I wanted to know at which biaxial strain in the (001) plane the in-plane stress of InAgAsCl (I2_12_12_1) would come to -0.4 GPa, within 0.1 GPa. This was worked out with PBE calculations in VASP 6.6.1. Because runs were possible at -2, -1, +1 and +2 % only, the search was restricted to this set of settings.

The first setting tried was +1 %, and the result was 0.4 GPa.

At this point the value was too high. From physics, more stretching needs more tensile stress. Following this, -2 % was run next and gave -0.8 GPa.

A straight line through the last two runs reached the target at about -1.0 %. The nearest available setting was -1 %, which gave -0.4 GPa.

This met the target of -0.4 GPa within the tolerance, so the search was complete.

The table below gives every run that was made, in the order in which it was done.

\begin{tabular}{lr}
\hline
strain (\%) & in-plane stress (GPa) \\
\hline
1 & 0.4 \\
-2 & -0.8 \\
-1 & -0.4 \\
\hline
\end{tabular}